## Finding the biaxial strain in the (010) plane at which Fe2NiPt (Pmmm) has a desired strain normal to the plane

The aim was to find the biaxial strain in the (010) plane at which Fe2NiPt (Pmmm) attained a strain normal to the plane of -2.23 % within 0.30 %. Calculations were performed with EAM in LAMMPS. Only the settings -1.6, -0.8, +0.8 and +1.6 % were available for the calculations.

At +1.6 %, the initial run resulted in -2.98 %. The result was too low, so the next setting was taken on the side indicated by the relation that a crystal that is stretched in a plane usually gets thinner across it. -0.8 % was then calculated, giving 1.36 %. Since the target fell between the values obtained at -0.8 % and +1.6 %, an intermediate run at +0.8 % followed and yielded -1.36 %. No setting satisfied the tolerance. The target of -2.23 % fell between the results for +0.8 % and +1.6 %, which are neighbours among the available settings. +1.6 % gave the nearest value, -2.98 %. A straight-line interpolation between the two results reached the target at about +1.23 %.